# Finding the right biaxial strain in the (001) plane for a chosen in-plane stress in CdAg2 (I4/mmm)

We want the biaxial strain in the (001) plane at which CdAg2 (I4/mmm) has an in-plane stress of 0.7 GPa, to within 0.1 GPa, and we find it with vdW-DF-cx calculations in SIESTA. The choice is limited to the settings that can actually be calculated, namely -1.5, -0.75, +0.75 and +1.5 %.

The search opens at -1.5 %, with a result of -1.1 GPa.

With the current value too low, we can use a simple physical fact. More stretching needs more tensile stress. Following this, the search moves to -0.75 % and obtains -0.7 GPa.

A linear estimate from the last two runs points to about +1.87 %. The nearest setting we can use is +1.5 %, and it gives 1.4 GPa.

A straight line through the last two runs reaches the target at about +0.75 %. The nearest available setting is +0.75 %, which gives 0.7 GPa.

With this result inside the tolerance, the search is complete after four runs.

All of the runs mentioned so far are collected below, in the order they were done.

| strain (%) | in-plane stress (GPa) |
|---|---|
| -1.5 | -1.1 |
| -0.75 | -0.7 |
| 1.5 | 1.4 |
| 0.75 | 0.7 |